Which of 9 crystals of space group I-42m has a minimum direct gap of 1.4 eV, within 0.1 eV? I calculate the minimum direct gap with WC in GPAW, one candidate at a time. Before these calculations, I relaxed the crystal structures with r2SCAN. Below, each candidate is listed with its mean atomic mass, which I already have.

| candidate | mean atomic mass (u) |
|---|---|
| GaAg2BiS4 | 77.84 |
| Zn4TeSe2S | 72.39 |
| Rb3NbO8 | 39.78 |
| Na3NbO8 | 24.16 |
| K3NbO8 | 28.18 |
| Cs3NbO8 | 51.64 |
| ScGaAg2S4 | 57.33 |
| BaCaZr2O6 | 45.59 |
| AlGaAg2S4 | 55.09 |

In earlier results for crystals of space group I-42m, the minimum direct gap mostly went down when the mean atomic mass went up. This guides the search.

1. My first run is for Cs3NbO8, and the result is 3.0 eV.
2. Too high, so I move to a higher mean atomic mass and pick GaAg2BiS4 (77.84 u). The result is 0.9 eV.
3. Linear estimate from the last two runs: a mean atomic mass of about 71.60 u. Of those left, Zn4TeSe2S (72.39 u) is nearest and gives 1.2 eV.
4. Too low, so I move to a lower mean atomic mass and pick ScGaAg2S4 (57.33 u). The result is 1.3 eV.

The result lies within the tolerance, so this crystal is the one sought.